Search among 10 crystals of space group R3m for a minimum direct gap of 3.2 eV, tolerance 0.1 eV. Method: r2SCAN+D4 in VASP 6.6.1, one candidate per run. Structures were not relaxed in these runs. They had been relaxed earlier with PBEsol. The mean atomic mass of each candidate is already known:

<table>
<tr><th>candidate</th><th>mean atomic mass (u)</th></tr>
<tr><td>Zn2Cd5Se6S</td><td>85.6</td></tr>
<tr><td>Zn5SeS4</td><td>53.4</td></tr>
<tr><td>LiSbSeO</td><td>55.9</td></tr>
<tr><td>Al2AsP</td><td>40.0</td></tr>
<tr><td>GaAlN2</td><td>31.2</td></tr>
<tr><td>NaBiSeS</td><td>85.8</td></tr>
<tr><td>MgZnTe2</td><td>86.2</td></tr>
<tr><td>AlB4N5</td><td>14.0</td></tr>
<tr><td>AlInCdO4</td><td>45.5</td></tr>
<tr><td>Zn5TeS4</td><td>58.3</td></tr>
</table>

Earlier results on crystals of space group R3m are used here. In that group, the minimum direct gap is mostly smaller where the mean atomic mass is higher.

The first run is on MgZnTe2. It gives 1.9 eV. The result is below target. We move to a lower mean atomic mass and pick LiSbSeO (55.9 u). Result: 2.2 eV. The value falls short. A crystal with a lower mean atomic mass should help. GaAlN2, at 31.2 u, gives 3.2 eV. This crystal fits the target 3.2 eV. The search ends here, after three runs.